## TiO2 (P4_2/mnm): biaxial strain in the (001) plane needed for a given density

Target: density of 4.44 g/cm³ for TiO2 (P4_2/mnm), within 0.01 g/cm³. Setting to vary: biaxial strain in the (001) plane. Calculations with PBEsol in VASP. We can compute at -3, -2, -1 and 0 % and at no other settings.

Started at 0 %. Result: 4.27 g/cm³. -2 % is next, because stretching a crystal usually lowers its density and the value so far is too low. It gives 4.38 g/cm³. From a straight line through the last two results: about -3.1 %. Nearest setting, -3 %, gives 4.44 g/cm³. This meets the target of 4.44 g/cm³. Done after three runs.